The question: at which biaxial strain in the (0001) plane does the in-plane stress of GdH3O3 (P6_3/m) reach -0.503 GPa, within 0.100 GPa? Calculations with PBE in VASP answer it. Runs are available only at -1, -0.5, +0.5 and +1 %.

The search starts at -1 %, which gives -1.040 GPa.

At this point the value is too low. A known fact helps here: more stretching needs more tensile stress. It points the search toward +0.5 %. The value for +0.5 % is 0.475 GPa.

Draw a straight line through the last two results. It meets the target near -0.47 %. We run the nearest setting, -0.5 %, and get -0.518 GPa.

That result is close enough to the target of -0.503 GPa. The search stops here.